Screening of crystals that contain germanium for a target minimum direct gap

This section searches 10 crystals that contain germanium for one with a minimum direct gap of 5.0 eV to within 0.1 eV, calculating the minimum direct gap of each candidate in turn with evGW0@r2SCAN in VASP 6.6.1. Lattice parameters and atomic positions come from an earlier relaxation with r2SCAN. Each candidate is listed with its mean atomic mass, which is already known.

| candidate | mean atomic mass (u) |
|---|---|
| Hf2GeN4 (P-3m1) | 69.38 |
| Si4Ge (C2/m) | 36.99 |
| Ag4SiGeS6 (P1) | 60.38 |
| TaIrGe (half-Heusler) | 148.60 |
| Hf3GeO8 (Cmmm) | 61.34 |
| ZrTiGe2O8 (Immm) | 34.36 |
| Si3GeO8 (Cmmm) | 23.74 |
| Li4SiGeS6 (P1) | 26.74 |
| ZnGeAs2 (I-42d) | 71.96 |
| Cu4SiGeS6 (P1) | 45.60 |

Among crystals that contain germanium, a higher mean atomic mass mostly goes with a smaller minimum direct gap, according to earlier results. The choice of the next candidate follows this trend.

1. Starting with Si3GeO8 gives 7.4 eV.
2. The result is too high. Hf2GeN4, with a higher mean atomic mass of 69.38 u, follows and gives 1.4 eV.
3. By a linear estimate, the target corresponds to a mean atomic mass of roughly 42.00 u. Of those left, Cu4SiGeS6, at 45.60 u, is the closest and yields 1.3 eV.
4. With Cu4SiGeS6 the result moved away from the target. The dependence on mean atomic mass is only approximate, and further candidates are tried. Since the result falls short of the target, the search turns to Li4SiGeS6, whose mean atomic mass is lower, at 26.74 u. Its result is 5.0 eV.

This is within the tolerance of the target, so this crystal is the one sought.